Here is the question. At which biaxial strain in the (001) plane does the minimum direct gap of LaNbPb2O6 (Amm2) reach 2.998 eV, within 0.006 eV? We answer it with PBE calculations in GPAW. Nothing between the listed points is computed. The available settings are -1.5, -0.75, 0, +0.75 and +1.5 %.

First try: 0 %. That gives 2.936 eV. That is too low. One run does not tell us which way to go, so we try -1.5 %. It gives 2.881 eV.

From a straight line through the last two runs, the target sits at roughly +1.69 %. Running at +1.5 %, the closest option, gives 2.999 eV. That is close enough to the target. The search took three runs.